To find the pressure at which PbTiO3 (cubic perovskite) has a density of 8.2 g/cm³ (within 0.1 g/cm³), I did a series of r2SCAN runs with GPAW 26.7.0. Bear in mind that the only settings available for runs are 0, 4, 8 and 12 GPa.

Starting at 4 GPa, I obtained 8.4 g/cm³.
Because pressure raises the density, a value that is too high tells you which side of the range to search. I therefore went to 0 GPa and got 8.2 g/cm³.
That falls within the tolerance, so no further runs were needed.